Matching a wanted band gap within crystals that contain aluminium

Question: which of 11 crystals that contain aluminium has a band gap of 0.701 eV, within 0.060 eV? The band gap is calculated one candidate at a time with PBEsol+D3(BJ) in PySCF. The crystal structures had been relaxed with PBE before these calculations.

Known mean atomic mass of each candidate:

| candidate | structure | mean atomic mass (u) |
|---|---|---|
| AlSb | zinc blende | 74.37 |
| AlGaSbP | R3m | 62.36 |
| GaAlP2 | R3m | 39.66 |
| Al4SbAs2P | P-42m | 51.31 |
| AlIn3Sb2As2 | R3m | 95.60 |
| Al4In2Sb4AsP | P3m1 | 77.54 |
| Al4B2Sb4AsP | P3m1 | 60.21 |
| Al4Sb2AsP | P-42m | 57.17 |
| AlIn3As2P2 | R3m | 72.90 |
| Al4As3P | P-43m | 45.46 |
| GaAlP2 | P-4m2 | 39.66 |

Among crystals that contain aluminium, a higher mean atomic mass has mostly gone with a smaller band gap in earlier results. The search uses this to pick candidates. Al4SbAs2P is calculated first and gives 0.495 eV. Too low. GaAlP2 (R3m), whose mean atomic mass is 39.66 u, is lower in mean atomic mass and gives 1.494 eV. Drawing a straight line through the last two results gives about 48.91 u for the mean atomic mass. Of those left, Al4As3P (45.46 u) is nearest: 1.249 eV. After three runs, no crystal was found. The search rule and the results point to a mean atomic mass from 45.46 u to 51.31 u. No remaining candidate lies in that window. Closest so far: Al4SbAs2P, with 0.495 eV.